Calculations with PBEsol in VASP 6.6.1 were used to find the pressure at which the density of Na2VMn3O8 (R-3m) came to 4.451 g/cm³, to within 0.010 g/cm³. Runs were available for 0, 2, 4 and 8 GPa, and only for these.

Starting at 0 GPa, the calculation returned 4.329 g/cm³. It is known that pressure raises the density. With the value too low, 4 GPa was chosen next and gave 4.450 g/cm³. This was within the tolerance, and the search ended after two runs.